The strain normal to the plane of RuWMoO8 (Cm) should come to 1.3 % (tolerance 0.1 %). The biaxial strain in the (100) plane is varied, and each setting is calculated with MACE-MPA-0 in MACE 0.3.16. Calculations are limited to -1.5, -0.75, +0.75 and +1.5 %.

At -0.75 % the result is 0.6 %.

So far the value is too low. Known from physics: a crystal that is stretched in a plane usually gets thinner across it. Next run uses -1.5 % and gives 1.3 %. Target reached, and the search ends after two runs.